Using PET-OMat-S in UPET, the share of Cu replaced by Ag was adjusted from run to run to bring the transverse speed of sound of CuPSe (Pnma) to 1.795 km/s, within 0.040 km/s. The available settings are limited to 0, 25, 50, 75 and 100 %.

The search begins at 100 %, which yields 1.583 km/s. An undershoot at the very first run, which used the outermost setting, leaves a single direction open. Moving one step in that direction, to 50 %, gives 1.941 km/s. A straight line through the last two runs reaches the target at about 70 %. The nearest available setting is 75 %, which gives 1.784 km/s. This meets the target within the tolerance, and the search finished after three runs.